# Dependence of the uniaxial stress of AlGa2As2P (P3m1) on strain along [0001] under uniaxial stress

For AlGa2As2P (P3m1), the strain along [0001] under uniaxial stress is varied until the uniaxial stress lies within 0.30 GPa of -1.50 GPa. The uniaxial stress at each setting is calculated with MACE-MPA-0 in MACE. Runs are available only at -2.4, -1.2, +1.2 and +2.4 %.

At +1.2 %, the starting point, the result is 1.47 GPa. The current value is too high, and more stretching needs more tensile stress. This points to -2.4 % as the next setting. It gives -3.03 GPa. From the last two runs, a straight line places the target at roughly -1.2 %, so the nearest available setting, -1.2 %, is run next and gives -1.50 GPa. With -1.50 GPa at -1.2 %, the target of -1.50 GPa is reached after three runs.

The runs described above are summarized below in chronological order.

```
strain (%)  uniaxial stress (GPa)
1.2                          1.47
-2.4                        -3.03
-1.2                        -1.50
```